### Selecting a candidate by net spin moment per atom from crystals of four elements

Using VASP with PBEsol, 11 crystals of four elements are screened one at a time for a net spin moment per atom of 1.09 μB, within 0.04 μB. Relaxation of the crystal structures had been carried out with PBE beforehand.

Below are the candidates with their density of states near the Fermi level, obtained in earlier calculations.

```
candidate           DOS within 0.2 eV of the Fermi level (states/eV per atom)
GaTlCo4Re2 (R-3m)                                                        1.03
V3Mn3Ga2N2 (P-4m2)                                                       0.85
LaFePtGe2 (I-4m2)                                                        0.95
Co3NiPtSi5 (P4mm)                                                        0.67
FeCo3Ni3Pt (P4mm)                                                        1.16
FeNiPdPt (Pmmm)                                                          0.89
Mn3Ni3SbP2 (P-6)                                                         0.73
La2TiVO6 (P4/mmm)                                                        0.46
Zr2VCN2 (Immm)                                                           0.49
GaFe2Ag4Si (R-3m)                                                        1.10
Sc2FeRuO6 (R3)                                                           0.58
```

Among crystals of four elements, a higher density of states near the Fermi level has mostly gone with a larger net spin moment per atom in earlier results, and the search uses this as a guide.

Starting with Zr2VCN2 gives a net spin moment per atom of 0.00 μB.

Since the result falls short, GaFe2Ag4Si is chosen for its higher density of states near the Fermi level of 1.10 states/eV per atom. Result: 0.77 μB.

With the result too low, the search moves to FeCo3Ni3Pt, whose density of states near the Fermi level is 1.16 states/eV per atom, a higher value. It yields 1.26 μB.

Search status: closed without a match. Based on the results so far and the rule guiding the search, the wanted crystal should have a density of states near the Fermi level between 1.10 states/eV per atom and 1.16 states/eV per atom. None of the untried candidates falls in that range. The closest result was that of FeCo3Ni3Pt, at 1.26 μB.